We looked for a crystal among 12 crystals of space group R3m whose elastic constant C13 is 16.98 GPa, with a tolerance of 3.00 GPa. Each candidate was calculated in turn with MACE-MPA-0+D3(BJ) in MACE.

We start from the mean nearest-neighbour distances of the candidates, which were calculated before:

```
candidate	mean nearest-neighbour distance (Å)
ZnGeN2	1.8876
Sb4Te3S3	2.8777
ZnBe3Se3S	2.1988
GaTlTeSe	2.6563
CuBiAsCl	2.4425
Mg2Pb3SeS4	2.7893
MgZn4S5	2.3364
KGdTeSe	3.0579
ScInCdO4	2.1238
Sb2Te2S	2.9043
MgZn4O5	1.9863
AgBiSbI	2.9453
```

Among crystals of space group R3m, earlier results show that a lower elastic constant C13 is mostly found where the mean nearest-neighbour distance is larger. This guided our choice. First we calculated MgZn4O5: 90.15 GPa. The result is too high. KGdTeSe, with a mean nearest-neighbour distance of 3.0579 Å, is a candidate with a larger mean nearest-neighbour distance, and it gives 18.89 GPa. This matches 16.98 GPa within the tolerance, so the search is over.